The band gap of 11 crystals that contain gallium is calculated one by one with HSE06 in PySCF until one comes within 0.100 eV of 4.099 eV. All structures used here had first been relaxed with PBE.

The table below gives the known mean atomic mass of each candidate.

```
candidate  structure  mean atomic mass (u)
Ga2SbAs         P3m1                 84.03
AlGaInN3        P3m1                 42.26
GaInSb2        P-4m2                107.02
Al2GaInN4       P3m1                 36.82
ScAl2GaN4         Pm                 28.08
ScGaN2          P3m1                 35.67
AlGaInP3        P3m1                 50.74
AlGa2As3        P3m1                 65.20
ScGaCu2O4      P-3m1                 38.22
AlGa2Sb3        P3m1                 88.62
Ga3SbAs2        P3m1                 80.13
```

Since earlier results for crystals that contain gallium show that those with a higher mean atomic mass mostly have a smaller band gap, the mean atomic mass of each candidate offered a guide to where its band gap would lie. The first result is that of Ga3SbAs2: 0.000 eV. This is too low, so a crystal with a lower mean atomic mass is next: ScAl2GaN4, whose mean atomic mass is 28.08 u. It gives 4.163 eV. This matches the target of 4.099 eV, so the search stops with this crystal.